Tuning the mean nearest-neighbour distance of ZnCdO2 (P4/mmm) through the biaxial strain in the (100) plane

In this section I look for the biaxial strain in the (100) plane that brings the mean nearest-neighbour distance of ZnCdO2 (P4/mmm) to 2.268 Å, within 0.001 Å, with calculations done in VASP 6.6.1 at the rev-vdW-DF2+U level. Only the settings 0, +1.2, +2.4 and +3.6 % were available for the runs.

A first run was made at +3.6 % and gave 2.272 Å.

Physics gives a clear hint here: stretching a crystal usually moves its atoms apart. With the value too high, the next setting to try was +2.4 %, and it produced 2.268 Å.

As this falls within the allowed deviation from 2.268 Å, the search stopped here, having taken two runs in total.